**Finding the biaxial strain in the (10-10) plane that sets the density of states near the Fermi level of LaRu3Si2 (P6/mmm)**

For LaRu3Si2 (P6/mmm), the biaxial strain in the (10-10) plane is changed until the density of states near the Fermi level is 0.897 states/eV per atom, within 0.006 states/eV per atom. All runs are done with r2SCAN in VASP 6.6.1. These calculations start from structures relaxed with a different method, PBEsol. Only the values -1, 0, +1 and +2 % can be sampled in the calculations.

We start at 0 %. The result is 0.842 states/eV per atom. This is too low. One run does not show which way to go, so a second run is made at +1 %. It gives 0.880 states/eV per atom. The value moved toward the target but did not reach it. The next run goes further, to +2 %. It gives 0.909 states/eV per atom. We found no setting that fits. +1 % and +2 % are neighbouring settings, and their results bracket the target of 0.897 states/eV per atom. Both fall outside the tolerance. +2 % gives the closest value, 0.909 states/eV per atom. A straight line between the two results meets the target at about +1.6 %.